## A crystal with a chosen band gap from among crystals of three elements

Which of 14 crystals of three elements has a band gap of 3.24 eV, within 0.20 eV? We calculate the band gap one candidate at a time with HSE06 in VASP. All structures had been relaxed with r2SCAN before these calculations. The table below gives the known mean atomic mass of every candidate.

```
candidate	mean atomic mass (u)
Ag3AsO4 (R3c)	57.82
AlBAs2 (R3m)	46.91
CoSiGe (P4/nmm)	53.22
AlGa2Sb3 (I-4m2)	88.62
CaRuO3 (P6_3/mmc)	37.83
Sr2TeSe (R-3m)	95.45
MgBeC4 (Cmmm)	13.56
TaNbP2 (Imm2)	83.95
In6As5N (P31m)	89.79
VAlO4 (Cmcm)	23.65
LaYSb2 (P4/mmm)	117.83
Cd5TeSe4 (I-4m2)	100.55
LiBO2 (I-42d)	12.44
Ge7Sn3Pb2 (Cm)	106.58
```

Since earlier results for crystals of three elements mostly pair a higher mean atomic mass with a smaller band gap, we choose candidates accordingly.

Our first calculation, for CaRuO3, yields 0.00 eV. The value is too low, and MgBeC4, having a lower mean atomic mass of 13.56 u, is therefore examined. It gives 3.29 eV. MgBeC4 meets the target with 3.29 eV, after two runs.